At which strain along [010] under uniaxial stress does the mean nearest-neighbour distance of Si3Ge5Sn2 (Imm2) come to 2.477 Å, within 0.001 Å? This was determined from SevenNet-0 calculations in SevenNet. Within this study, runs can be made at -1.5, 0, +1.5 and +3 % and at no other setting.

Starting from 0 %, we obtain 2.482 Å. At this stage the result was too high. It is known that stretching a crystal usually moves its atoms apart, so −1.5 % was chosen next, giving 2.476 Å. Since this result is within the tolerance, no further runs were needed. In total, the search took two runs.